Among 12 crystals that contain carbon, one with a mean nearest-neighbour distance of 2.22 Å ± 0.02 Å is sought. Each candidate is calculated in turn, using PBEsol in Quantum ESPRESSO 7.5. Candidates and their known mean atomic mass:

```
candidate          mean atomic mass (u)
Nb2VCN2 (C2)                         46
ZrSiGeC (P3m1)                       51
CO2 (P3_221)                         15
In2TeC (R3m)                         92
Si5C (P-3m1)                         25
Zr2Hf2CN2 (I-4m2)                    83
TiMo2CN2 (P-3m1)                     47
TiTa2C3 (Immm)                       74
Ti8CN3 (C222)                        36
AlWAsC (P3m1)                        74
TiWSiC (R3m)                         68
VCrB7C (Pm)                          19
```

The choice relies on earlier results for crystals that contain carbon: where the mean atomic mass is higher, the mean nearest-neighbour distance is mostly larger. Starting with Nb2VCN2, the calculation gives 2.16 Å. That is too low. Next comes a crystal with a higher mean atomic mass: ZrSiGeC, at 51 u. It gives 2.09 Å. The result for ZrSiGeC moved away from the target, against the rule of thumb. Mean atomic mass is not all that counts. The search continues. Since the result is too low, we move to TiWSiC, whose mean atomic mass of 68 u is higher. Its result is 2.23 Å. With a target of 2.22 Å, this crystal meets the criterion, and no further crystals are needed.